We look for a band gap of 4.793 eV, within 0.100 eV, among 14 crystals of space group I-42d that contain nitrogen. The candidates are calculated one after the other with HSE06@PBE, run in GPAW 26.7.0. These results rest on structures relaxed with PBEsol, which is another method than the one used here. The mean atomic mass is already known for every candidate. It is listed below.

```
candidate  mean atomic mass (u)
Zr2SiN4                      38
MgHfN2                       58
MgGeN2                       31
MgSiN2                       20
LiPN2                        16
Zr2HfN4                      60
Ge2SnN4                      46
SiC2N4                       15
SiPb2N4                      71
MgCN2                        16
YGaN2                        47
CaGeN2                       35
AgPN2                        42
HfSi2N4                      42
```

A trend from earlier results guides the choice. Among crystals of space group I-42d that contain nitrogen, those whose mean atomic mass is higher mostly have a band gap that is smaller.

Our first calculation is for LiPN2. The band gap is 5.101 eV.

We are above the target, so the next crystal should have a higher mean atomic mass. MgSiN2 fits, with 20 u, and gives 4.787 eV.

The result lies within the tolerance, so we have found the crystal we wanted after two runs.